This search looks for the biaxial strain in the (0001) plane at which the band gap of AlInO3 (R3c) comes to 2.468 eV, within 0.010 eV. Each run uses PBEsol in VASP 6.6.1. Only the values -1.6, -0.8, 0, +0.8 and +1.6 % can be sampled in the calculations.

At 0 %, the first run gives 2.395 eV.
The result is below the target. A single run cannot show the direction, so the next run is at +1.6 %. It gives 2.232 eV.
A straight line through the last two runs reaches the target at about -0.72 %. The nearest available setting is -0.8 %, which gives 2.462 eV.
This result lies close enough to the target of 2.468 eV. The search stops after three runs.